I ask at which biaxial strain in the (100) plane the volume per atom of HfTi3N4 (Cmmm) reaches 10.292 Å³, within 0.020 Å³, and answer this with PBEsol calculations in VASP 6.6.1. I could only run calculations at 0, +1, +2 and +3 %, so the answer is restricted to these settings.

I start at 0 % and obtain 9.867 Å³. At this point my result was too low. It is known that stretching a crystal usually gives it more volume, so the next setting I chose was +1 %, and it yielded 10.004 Å³. From a linear estimate based on the last two runs, I expect the target near +3.1 %. I run the closest available setting, +3 %, and obtain 10.287 Å³. This matches the target of 10.292 Å³ within the tolerance, so I stopped the search after three runs.

All calculations described above appear in the following table, in the order they were made.

```
strain (%)  volume per atom (Å³)
0                          9.867
1                         10.004
3                         10.287
```